# Choosing among crystals of space group Pbam by their minimum optical phonon frequencies

Problem: find a crystal among 10 crystals of space group Pbam with a minimum optical phonon frequency of 28 cm⁻¹, within 2 cm⁻¹. Method: calculate the minimum optical phonon frequency with PBEsol in VASP 6.6.1, candidate by candidate. Below, each candidate is listed with its mean atomic mass, which is known beforehand.

| candidate | mean atomic mass (u) |
|---|---|
| Cs2HgTe2 | 144.32 |
| Ba2PbO4 | 77.98 |
| Cs2HgSe2 | 124.87 |
| Ta2O5 | 63.13 |
| RbTe | 106.53 |
| BaTa2O6 | 66.14 |
| Zn2SiO4 | 31.83 |
| Ca2PbO4 | 50.19 |
| Cs2HgS2 | 106.11 |
| Sr2PbO4 | 63.78 |

Earlier results for crystals of space group Pbam show that those with a higher mean atomic mass mostly have a lower minimum optical phonon frequency. This guides the choice.

First, Ba2PbO4 is calculated. The result is 58 cm⁻¹. The value exceeds the target, which points to a crystal with a higher mean atomic mass. Cs2HgSe2 has 124.87 u, and its calculation gives 28 cm⁻¹. This crystal meets the target of 28 cm⁻¹ within the tolerance, so it is the one we wanted.